Task: among 11 crystals of space group Pa-3 that contain oxygen, find one with a minimum direct gap of 1.9 eV, within 0.1 eV. Method: r2SCAN. Program: VASP. One candidate per run.

Earlier calculations give the mean nearest-neighbour distance of each candidate. The table lists them.

```
candidate  mean nearest-neighbour distance (Å)
CdO2                                      1.77
SnTe2O6                                   1.89
AlHO2                                     1.37
BaO2                                      1.90
GeO2                                      1.92
MgO2                                      1.69
SnO2                                      2.08
SnSe2O6                                   1.75
SnS2O6                                    1.60
SiO2                                      1.82
ZnO2                                      1.70
```

Among crystals of space group Pa-3 that contain oxygen, a larger mean nearest-neighbour distance mostly goes with a smaller minimum direct gap, according to earlier results. We use this to choose the next candidate. Start with BaO2. The run gives 3.0 eV. Too high. So the next candidate has a larger mean nearest-neighbour distance. This is SnO2, at 2.08 Å. Result: 1.6 eV. The result is too low. Next is a crystal with a smaller mean nearest-neighbour distance: GeO2, with 1.92 Å. It gives 1.8 eV. The result is within the tolerance. This crystal is the answer. The search took three runs.